# Searching crystals that contain lutetium for a wanted mean nearest-neighbour distance

Goal: a mean nearest-neighbour distance of 2.3530 Å, within 0.0400 Å, among 9 crystals that contain lutetium. Method: PBE in SIESTA, applied to one candidate after another. For each candidate, the mean atomic mass is already known:

```
candidate,structure,mean atomic mass (u)
LuBi,rock salt,191.97
LuN2,fluorite,67.66
CsLu2AsC,P4mm,113.96
LuBr2,fluorite,111.59
LuAlO3,P6_3/mmc,49.99
LuYF6,P2/m,47.23
LuPt3,Cu3Au type,190.05
LaLuMgO4,I4mm,57.45
NaLuSe2,R-3m,88.98
```

For crystals that contain lutetium, mean atomic mass and mean nearest-neighbour distance tend to rise together. A higher mean atomic mass mostly means a larger mean nearest-neighbour distance. This trend steers the search.

First candidate: LaLuMgO4, with a mean nearest-neighbour distance of 2.0716 Å.

The result is too low. NaLuSe2 has a higher mean atomic mass, namely 88.98 u. It comes out at 2.8858 Å.

Drawing a straight line through the last two results gives about 68.35 u for the mean atomic mass. Of those left, LuN2 (67.66 u) is nearest: 2.3347 Å.

The target was 2.3530 Å. This crystal meets it, so the search stops here.